Which of 14 crystals of space group Fm-3m has a minimum direct gap of 2.56 eV within 0.20 eV? Candidates are calculated one at a time with AM05 in SIESTA 5.4.2. Known mean nearest-neighbour distances of the candidates, from earlier calculations, are as follows.

| candidate | mean nearest-neighbour distance (Å) |
|---|---|
| K2PtBr6 | 2.743 |
| TiSnPb2O6 | 2.143 |
| K2PtI6 | 2.976 |
| NaAsF6 | 1.838 |
| Ba2NbAlO6 | 2.144 |
| NaNF6 | 1.654 |
| K2PtCl6 | 2.581 |
| Cs2SnBr6 | 2.906 |
| K2PtH6 | 1.928 |
| Cs2PdF6 | 2.202 |
| K2InBiI6 | 3.365 |
| NaZr2BiO6 | 2.227 |
| Ba2TaAlO6 | 2.150 |
| Cs2PtBr6 | 2.766 |

For crystals of space group Fm-3m, earlier results show that those with a larger mean nearest-neighbour distance mostly have a smaller minimum direct gap. The next candidate is chosen on this basis.

K2PtBr6 is calculated first. Its minimum direct gap is 1.01 eV. Since the value falls short of the target, Cs2PdF6 is chosen next for its smaller mean nearest-neighbour distance of 2.202 Å. Result: 2.29 eV. By a linear estimate from the last two results, the target lies at a mean nearest-neighbour distance near 2.088 Å. TiSnPb2O6, at 2.143 Å, is the closest remaining candidate and gives 2.49 eV. This crystal is the one sought. The search is complete.